Task: among 12 crystals of space group R32, find one with an effective electron mass of 0.254 mₑ, within 0.030 mₑ. Each candidate is calculated in turn with r2SCAN+rVV10 in the unnamed code. The band gap of every candidate is known from earlier calculations. Here they are.

\begin{tabular}{lr}
\hline
candidate & band gap (eV) \\
\hline
BaHfAl2O6 & 3.78 \\
Al6AsN5 & 1.05 \\
SrHfAl2O6 & 4.37 \\
MgHfAl2O6 & 4.52 \\
PbGeO3 & 1.43 \\
B6AsN5 & 1.91 \\
Ga6AsN5 & 0.41 \\
AlB2N3 & 2.61 \\
BaGeO3 & 1.41 \\
CaHfAl2O6 & 4.57 \\
GeSnO3 & 0.55 \\
HfAl2PbO6 & 2.79 \\
\hline
\end{tabular}

Earlier results for crystals of space group R32 help here. In these, the effective electron mass is mostly larger when the band gap is larger.

The first candidate is MgHfAl2O6. Its effective electron mass comes out as 0.547 mₑ. Above the target. The next candidate, HfAl2PbO6, has a smaller band gap of 2.79 eV. It gives 0.950 mₑ. This is further from the target, not closer. So the band gap is not the only factor. We go on with the search after HfAl2PbO6. To bring the value down, we pick Ga6AsN5, whose band gap of 0.41 eV is smaller. This yields 0.128 mₑ. A linear estimate from the last two results gives a band gap of about 0.77 eV. The closest remaining candidate is GeSnO3 (0.55 eV). Its result is 0.251 mₑ. The result meets 0.254 mₑ. This is the crystal we sought, found after four runs.